### Solution: choosing the pressure that gives HgTe (zinc blende) its wanted change in volume per atom

Problem: at which pressure does the change in volume per atom of HgTe (zinc blende) reach -7.21 %, within 0.30 %? Calculations with PBE in VASP 6.6.1 answer this. At settings other than 1, 2, 3 and 4 GPa, no runs are possible.

At 2 GPa, the first run gives -4.99 %. Since the value is too high and a single run gives no direction, a second run follows at 4 GPa, with -8.81 %. Next comes 3 GPa, the available setting nearest to 3.2 GPa, where a straight line through the last two runs reaches the target. It gives -7.02 %. Here the result meets the target of -7.21 % within the tolerance, and the search is finished.